# Locating the strain along [100] under uniaxial stress that gives NiPdSiGe (Pmc2_1) a chosen transverse strain

Calculations with LDA, run in VASP, are used to find the strain along [100] under uniaxial stress at which NiPdSiGe (Pmc2_1) has a transverse strain of -0.92 % to within 0.10 %. The choice of setting is confined to -2.4, -1.2, +1.2 and +2.4 %.

Starting at +1.2 % gives -0.45 %.

+2.4 % is chosen next because the value is too high and a crystal that is stretched in one direction usually shrinks across it. It gives -0.91 %. That meets the target of -0.92 % within the tolerance, and the search stops after two runs.